Target: an effective hole mass of 0.865 mₑ, within 0.080 mₑ, among 14 crystals of space group Fm-3m. Candidates were calculated one by one with GLLB-SC in GPAW. All structures were relaxed with PBEsol before these calculations. The table gives the band gap of each candidate, taken from earlier calculations.

```
candidate    band gap (eV)
Cs2AgBiBr6             2.3
Tl2SiF6                8.1
Cs2TeCl6               4.1
Li3Bi                  1.2
Cs3Bi                  2.0
Cs2CuBiCl6             2.4
Cs3Sb                  2.7
K3Bi                   1.9
BaTi2PbO6              3.5
Cs2PtCl6               3.6
NbVAg2O6               1.5
Ba2ZnWO6               5.1
Cs2LiIrC6N6            8.1
Sr6BiSbN2              1.5
```

For crystals of space group Fm-3m, earlier results show that a larger band gap mostly goes with a larger effective hole mass. The choice of candidate follows this. First up is Cs2LiIrC6N6: its effective hole mass comes out at 2.413 mₑ. The value is too high, so the next candidate, Ba2ZnWO6, has a smaller band gap (5.1 eV). It yields 0.903 mₑ. So this is the one, and the search is complete after two runs.